The question addressed here is what biaxial strain in the (0001) plane gives ZnSe (wurtzite) a density of 5.38 g/cm³, to within 0.02 g/cm³. Each step is a calculation with PET-MAD-S 1.6, carried out in UPET. The available settings are limited to -3, -1.5, 0, +1.5 and +3 %.

The search begins at 0 %, which yields 5.26 g/cm³.

The current value is too low, and stretching a crystal usually lowers its density. The search therefore continued with -3 %, which produced 5.49 g/cm³.

Drawing a straight line through the last two results puts the target near -1.6 %. At -1.5 %, the nearest setting available, the value is 5.37 g/cm³.

As this is close enough to the target of 5.38 g/cm³, no further runs were needed.

The table below lists every run described above, in the order in which they were carried out.

```
strain (%)  density (g/cm³)
0                      5.26
-3                     5.49
-1.5                   5.37
```